The aim is to find the biaxial strain in its plane at which the work function of YCl (single layer) reaches 4.59 eV, within 0.01 eV. Calculations with PBEsol+SOC in GPAW answer this. The geometries used here come from an earlier relaxation with PBEsol. Calculations could be carried out at -1.2, 0, +1.2 and +2.4 % and at no other settings.

The first run, at 0 %, gives 4.74 eV.

This is too high. One run does not show which direction to go, so a second run is made at -1.2 %. It gives 4.79 eV.

That step led away from the target. So the next setting is +1.2 %, in the opposite direction. The result is 4.67 eV.

A straight line through the last two runs reaches the target at about +2.8 %. The nearest available setting is +2.4 %. It gives 4.58 eV.

The result is within the tolerance. No further runs are needed.